## Screening crystals that contain arsenic for a target mean nearest-neighbour distance

The task was to identify which of 14 crystals that contain arsenic has a mean nearest-neighbour distance of 2.7774 Å within 0.0400 Å. The mean nearest-neighbour distance was computed successively for individual candidates with PBE+D3(BJ) in VASP 6.6.1. The following table gives the known mean atomic mass of each candidate.

```
candidate,structure,mean atomic mass (u)
InAs3Se3S3,R3m,67.27
Cd3As2,Pn-3m,97.41
As3Se2S,P-3m1,69.13
Sb2As2Te5Se,Cm,111.03
VWAs2Cl2,P-6m2,75.92
InB6As7,Fmm2,50.30
Ga2SbAs,P3m1,84.03
Sb5AsTe3Se3,P3m1,108.62
AsHO3,R-3,24.79
Si3As4,I-43d,54.85
Zn2AsI,P3m1,83.15
Bi2SbAsTe5Se,Pm,133.16
AsPTe3,C2/m,97.74
TaAsCl,P6_3mc,97.11
```

Earlier results for crystals that contain arsenic show that those with a higher mean atomic mass mostly have a larger mean nearest-neighbour distance. This trend was used to guide the choice among the candidates. The calculation for InB6As7, taken first, gives 1.9853 Å. As the result falls short of the target, we turned to a crystal with a higher mean atomic mass, namely Sb2As2Te5Se (111.03 u), which yields 2.7380 Å. This crystal thus satisfies the target of 2.7774 Å within the tolerance and is the one sought.